The band gap of Ga3InS4 (P3m1) as a function of biaxial strain in the (0001) plane, with a search for a target value

Here I determine, with PBEsol+D3(BJ) calculations in GPAW 26.7.0, the biaxial strain in the (0001) plane at which Ga3InS4 (P3m1) has a band gap of 1.05 eV within 0.03 eV. The geometries used here had been relaxed with r2SCAN+D3(BJ) in advance. I can give results for -1, 0, +1 and +2 % only, since these are the settings at which runs are possible.

The run at 0 % comes first and gives 1.28 eV. Too high so far. Since a single run does not fix the direction, I run at +2 % as well and get 0.85 eV. From a straight line through the last two points, the target should lie at about +1.1 %. The closest setting I can use is +1 %, and it gives 1.06 eV. That is close enough to the target of 1.05 eV, and the search ends here.